Which of 10 crystals of space group R32 has a formation energy of -2.54 eV/atom, within 0.10 eV/atom? We calculate the formation energy one candidate at a time with PBE in VASP. From earlier calculations, the candidates have the following values of volume per atom.

| candidate | volume per atom (Å³) |
|---|---|
| SrZrAl2O6 | 10.53 |
| LaGa2BO6 | 11.17 |
| Ag2Au3Bi | 20.17 |
| Sc2TiBiO6 | 12.89 |
| LuSc2TiO6 | 12.39 |
| Al5BN6 | 9.84 |
| Zr3Mo3Bi2 | 19.93 |
| Al3GaO6 | 9.08 |
| Sc2NbPbO6 | 13.31 |
| Ca2Si3C | 17.93 |

Since earlier results for crystals of space group R32 mostly pair a larger volume per atom with a higher formation energy, we choose candidates accordingly.

We start with SrZrAl2O6, which gives -3.00 eV/atom. The value is too low, and LuSc2TiO6, having a larger volume per atom of 12.39 Å³, is therefore examined. It gives -3.13 eV/atom. Against expectation, LuSc2TiO6 moved the result away from the target. The volume per atom is clearly only part of the picture, and we continue. Since the value falls short, we try Sc2NbPbO6, whose volume per atom is larger at 13.31 Å³. It gives -2.49 eV/atom. That matches the target of -2.54 eV/atom, so this is the crystal sought.